Which of these 11 crystals of space group R-3 reaches a volume per atom of 11.666 Å³, to within 0.200 Å³? Candidates were calculated one by one, MACE-MPA-0+D3(BJ) in MACE 0.3.16. Known beforehand for each candidate is its mean atomic mass:

| candidate | mean atomic mass (u) |
|---|---|
| CaTiO3 | 27 |
| Li2TaSbO6 | 41 |
| Ba2ScBiO6 | 62 |
| CaPbO3 | 59 |
| NaNbO3 | 33 |
| CaSnO3 | 41 |
| VOF | 29 |
| Ca2ScBiO6 | 43 |
| Mg3TeO6 | 30 |
| In6WO12 | 56 |
| CaGeO3 | 32 |

The choice is guided by earlier results for crystals of space group R-3, where a higher mean atomic mass mostly came with a larger volume per atom.

The first run, for Mg3TeO6, gives 11.073 Å³. That is below target. Next is NaNbO3, with a higher mean atomic mass of 33 u. Result: 13.008 Å³. Fitting a line through the last two results gives a mean atomic mass of roughly 31 u. Of the remaining crystals, CaGeO3 comes closest with 32 u, and gives 11.776 Å³. This crystal meets the target within the tolerance. Total: three runs.